### Solving for the biaxial strain in the (11-20) plane at which Ba2ZrVS6 (P-3m1) reaches a target strain normal to the plane

We seek the biaxial strain in the (11-20) plane at which Ba2ZrVS6 (P-3m1) has a strain normal to the plane of 1.03 %, within 0.10 %. The calculations use CHGNet 0.3.0 in the chgnet package. The search is limited to the settings -1.5, -0.75, +0.75 and +1.5 %.

The first run is at +0.75 %. It gives -0.63 %. The value so far is too low. We know that a crystal that is stretched in a plane usually gets thinner across it. The next setting is therefore -1.5 %. It gives 1.44 %. A straight line through the last two runs reaches the target at about -1.05 %. The nearest available setting is -0.75 %. It gives 0.75 %. No available setting meets the target of 1.03 %. It falls between the results for -1.5 % and -0.75 %. These two settings are neighbours. Neither is close enough. The nearer one is -0.75 % at 0.75 %. Linear interpolation puts the target near -1.05 %.

The next table gives each run from this solution in sequence.

| strain (%) | normal strain (%) |
|---|---|
| 0.75 | -0.63 |
| -1.5 | 1.44 |
| -0.75 | 0.75 |